The task is to find the share of Ga replaced by Al at which Ga3Tl3TeSe5 (Cm) has a lattice parameter a of 20.293 Å, allowing a deviation of 0.003 Å. To do so, we perform calculations with r2SCAN+D3(BJ) in the unnamed code. The calculations can be carried out only at the following settings: 0, 33.3, 66.7 and 100 %.

At 0 %, the calculated value is 20.286 Å. With the first run at an end of the range and its result too low, the remaining candidates lie on one side. 33.3 % is run next and gives 20.294 Å. This is within the tolerance of the target, so the search ends here after two runs. If we interpolate between the results, we find that exactly 20.293 Å would be obtained at approximately 29.1 %.